Goal: find which of 8 crystals of space group Cm has a band gap of 1.865 eV, within 0.080 eV. The band gap is calculated for one candidate at a time with PBE in VASP. The candidates, with formation energy as known from earlier calculations:

<table>
<tr><th>candidate</th><th>formation energy (eV/atom)</th></tr>
<tr><td>NbSi3Ge2C2</td><td>0.073</td></tr>
<tr><td>ZnCuO2</td><td>-0.885</td></tr>
<tr><td>Cs5AgSe2S</td><td>-0.853</td></tr>
<tr><td>Si4Sn5C3</td><td>0.506</td></tr>
<tr><td>GaIn3As2P2</td><td>-0.251</td></tr>
<tr><td>Zn2Al3InO8</td><td>-2.257</td></tr>
<tr><td>Al3GaIn4N8</td><td>-0.452</td></tr>
<tr><td>LuAlGaInO6</td><td>-2.419</td></tr>
</table>

Guide for the choice: in earlier results for crystals of space group Cm, formation energy and band gap mostly move in opposite directions, a higher formation energy with a smaller band gap.

The search begins with ZnCuO2, whose band gap is 0.000 eV. To raise the result, the next crystal has a lower formation energy: LuAlGaInO6, at -2.419 eV/atom. Its calculation gives 2.241 eV. Following a straight line through the last two results, a formation energy of about -2.162 eV/atom should fit. Zn2Al3InO8, with -2.257 eV/atom, is the nearest remaining and gives 2.104 eV. Ending the search here. From the results so far and the guiding rule, the wanted crystal should have its formation energy between -2.257 eV/atom and -0.885 eV/atom. No candidate left untried falls between these values. Closest so far: Zn2Al3InO8 at 2.104 eV.